# Search among crystals of space group P4/nmm for a target product of resistivity and mean free path

Sought: a crystal among 14 crystals of space group P4/nmm whose product of resistivity and mean free path is 3.8 ×10⁻¹⁶ Ω m², within 0.8 ×10⁻¹⁶ Ω m². The product of resistivity and mean free path is obtained with PBEsol in VASP 6.6.1, for one candidate at a time. The volume per atom of each candidate, known from earlier calculations, is listed in the following table.

| candidate | volume per atom (Å³) |
|---|---|
| VWN | 10.909 |
| PtRh | 14.260 |
| TiS | 14.782 |
| ZrTiSi | 17.154 |
| VNiPd | 13.265 |
| GaBi | 25.649 |
| NiPdGe | 13.289 |
| LaGaRu | 22.066 |
| ZrAu | 19.321 |
| TiAl | 16.099 |
| AgAu | 16.787 |
| NiIrGe | 13.052 |
| TiAu | 16.403 |
| NiPd | 12.559 |

In the earlier results for crystals of space group P4/nmm, the product of resistivity and mean free path was mostly larger for crystals whose volume per atom is larger. This trend guided the order in which candidates were examined.

The calculation for the first candidate, AgAu, yields 8.7 ×10⁻¹⁶ Ω m². With the result too high, PtRh is taken next, as its volume per atom of 14.260 Å³ is smaller. It gives 4.3 ×10⁻¹⁶ Ω m². The target of 3.8 ×10⁻¹⁶ Ω m² is matched within the tolerance by this crystal, and the search was closed after two runs.